We seek, among 12 crystals that contain zinc, a crystal with a basal-plane product of resistivity and mean free path of 15.5 ×10⁻¹⁶ Ω m² to within 0.3 ×10⁻¹⁶ Ω m². Each candidate is calculated in turn with r2SCAN, using the unnamed code. Earlier calculations provide the volume per atom for every candidate, as collected below.

```json
[
  {"candidate": "BaZn2Ni (R3m)", "volume per atom (Å³)": 22.494},
  {"candidate": "Zn3Ni (P4/mmm)", "volume per atom (Å³)": 12.834},
  {"candidate": "ZnPt (P4/mmm)", "volume per atom (Å³)": 14.152},
  {"candidate": "Zn2CdCu (P4/mmm)", "volume per atom (Å³)": 14.937},
  {"candidate": "Zn3Pt (P-6m2)", "volume per atom (Å³)": 14.485},
  {"candidate": "CaZn3Ga (I4mm)", "volume per atom (Å³)": 18.658},
  {"candidate": "SrZn3Ga (I4mm)", "volume per atom (Å³)": 20.074},
  {"candidate": "LiZnGe (P6_3mc)", "volume per atom (Å³)": 16.234},
  {"candidate": "SrZn5 (P6/mmm)", "volume per atom (Å³)": 18.177},
  {"candidate": "Ti3Zn2W (P4/mmm)", "volume per atom (Å³)": 15.637},
  {"candidate": "Zn2CuPd (P4/mmm)", "volume per atom (Å³)": 13.227},
  {"candidate": "SrZnSi (P6_3/mmc)", "volume per atom (Å³)": 23.829}
]
```

The candidates are chosen with a rule drawn from earlier results for crystals that contain zinc, in which those with a larger volume per atom have mostly shown a larger basal-plane product of resistivity and mean free path.

For the first candidate, ZnPt, the basal-plane product of resistivity and mean free path is found to be 13.0 ×10⁻¹⁶ Ω m².

This is too low, so a crystal with a larger volume per atom comes next: Zn2CdCu, whose volume per atom is 14.937 Å³. It gives 10.4 ×10⁻¹⁶ Ω m².

The result for Zn2CdCu departs from the target, against the rule of thumb, which makes clear that the volume per atom is not all that counts. The search proceeds nonetheless. To raise the result, a crystal with a larger volume per atom is chosen, namely Ti3Zn2W at 15.637 Å³, and it yields 10.7 ×10⁻¹⁶ Ω m².

As the last result is too low, we move to LiZnGe, whose volume per atom is larger at 16.234 Å³, and obtain 15.7 ×10⁻¹⁶ Ω m².

With this value inside the tolerance, the crystal in question has been found.